For C (diamond), we look for the biaxial strain in the (001) plane at which the strain normal to the plane comes to -0.26 % within 0.05 %. All runs use PET-OMAD-S and are done in UPET 0.3.1. Runs can be done at -1.6, -0.8, +0.8 and +1.6 %, but not at any setting in between or beyond.

We start at -0.8 % and get 0.25 %. So far the value is too high. Since a crystal that is stretched in a plane usually gets thinner across it, the next setting to try is +0.8 %, which gives -0.27 %.

That falls close enough to -0.26 %, and the search is done. For exactly -0.26 %, interpolation between the runs gives a setting of about +0.769 %.